Finding the thickness of a film with (100) faces that gives HfO2 (P4_2/nmc) the wanted electron affinity

Using rSCAN in GPAW 26.7.0, we look for the thickness of a film with (100) faces at which HfO2 (P4_2/nmc) has an electron affinity of 1.884 eV, give or take 0.020 eV. All calculations start from structures relaxed with r2SCAN. We can only run the calculation at 3.6, 5.3, 7.1 and 8.9 Å.

We start at 5.3 Å, which gives 1.920 eV. Too high so far. Since one run gives no direction, we add a run at 8.9 Å and get 1.661 eV. The target lies between the results at 5.3 Å and 8.9 Å, so we try 7.1 Å, which lies between them. It gives 1.873 eV. That falls within the tolerance, which finishes the search after three runs.